This section seeks, among 12 crystals of space group P1, a crystal whose formation energy equals -1.0306 eV/atom to within 0.0800 eV/atom, with each candidate calculated in turn using LDA as implemented in SIESTA.

Previous calculations supply the volume per atom of all candidates considered here, which are listed in the following table.

```
candidate	volume per atom (Å³)
V2SbAsO8	11.16
YSc2AlN4	11.27
Nb2SbAsO8	12.36
Ga6AsP3N2	16.76
TaNbMo2As8	17.06
Ta2SbAsO8	12.36
Mg4SiGe2SnN8	11.89
AlGa6InO12	10.55
Nb4AsP3	15.78
YSc2GaN4	11.53
NbWMo2O8	11.02
Ga4In4As3P5	23.37
```

The choice of candidates is guided by earlier results for crystals of space group P1, in which the formation energy is mostly higher where the volume per atom is larger. The first candidate is AlGa6InO12, and its formation energy is calculated to be -2.2563 eV/atom. With the value too low, the next choice is Nb4AsP3, which has a larger volume per atom of 15.78 Å³ and gives -1.0170 eV/atom. This is accordingly the crystal that the search set out to find.